At what pressure does the lattice parameter a of Sr2IrS2O2 (I4/mmm) come to 4.0347 Å, within 0.0030 Å? Calculations with PBEsol in VASP provide the answer. I could run the calculations only at the following settings: 0, 2.5, 5 and 7.5 GPa.

The starting point was 0 GPa, where the value came out as 4.0592 Å. It is known that pressure usually shortens the lattice parameters. Because the current value was too high, this pointed to 5 GPa as the next setting, and the run there gave 4.0126 Å.

The last two runs, joined by a straight line, point to about 2.6 GPa. I therefore calculated at 2.5 GPa and obtained 4.0352 Å. The result meets the target of 4.0347 Å within the tolerance, which ended the search after three runs.